The question is which of 11 crystals that contain sulfur has a volume per atom of 20.537 Å³, to within 0.500 Å³. The volume per atom is calculated for one candidate at a time with PBE+D3(BJ) in SIESTA 5.4.2. The mean atomic mass is available for all the candidates, as follows.

\begin{tabular}{lrr}
\hline
candidate & structure & mean atomic mass (u) \\
\hline
SiS2 & CdI2 type & 30.74 \\
MgHgS10 & C2/m & 45.46 \\
Ga4Se3S & P3m1 & 68.48 \\
LiAgGeS3 & P2\_1 & 47.27 \\
Lu2SO2 & P-3m1 & 82.80 \\
Hg4Te3S & I-42m & 152.15 \\
Cd3TeSeS & Cc & 95.98 \\
CdZnS2 & P3m1 & 60.48 \\
Na2S3 & Cmc2\_1 & 28.43 \\
AlAgS2 & R3m & 49.74 \\
AgGaS2 & R3m & 60.43 \\
\hline
\end{tabular}

The choice is steered by earlier results for crystals that contain sulfur, in which mean atomic mass and volume per atom mostly rise together, a higher mean atomic mass going with a larger volume per atom.

1. First up is CdZnS2, which gives 22.461 Å³.
2. That is too high, so a crystal with a lower mean atomic mass is next: LiAgGeS3, whose mean atomic mass is 47.27 u. It gives 21.033 Å³.

This is the crystal we were looking for, so the search stops here.